The minimum direct gap of BN (zinc blende) is to be brought to 2.70 eV, within 0.10 eV, by choosing the thickness of a film with (110) faces. Calculations use RPBE in SIESTA. The crystal structures had been relaxed beforehand with a different method, PBEsol. Only the settings 3.8, 8.9, 14 and 19.1 Å are available for calculation.

Starting at 14 Å, the result is 2.99 eV. This value is too high. One run does not show which way to move, so a second run is made at 3.8 Å. It gives 0.66 eV. The runs at 3.8 Å and 14 Å lie on either side of the target. The next run, at 8.9 Å, gives 2.73 eV. The deviation from 2.70 eV is within the tolerance. In total, the search took three runs.